To determine the pressure that gives BaSrPt2O6 (P-6m2) a density of 8.57 g/cm³ (within 0.03 g/cm³), I performed calculations with PBEsol in VASP. The available data are limited to the settings 0, 2.5, 5 and 7.5 GPa.

At 0 GPa, the starting point, the result is 8.15 g/cm³. The value so far is too low. Since pressure raises the density, I move to 2.5 GPa, which gives 8.38 g/cm³. A linear estimate from the last two results places the target near 4.6 GPa. I therefore ran at 5 GPa, the closest setting available, which gives 8.58 g/cm³. This lies within the tolerance of the target, so I end the search here, after three runs.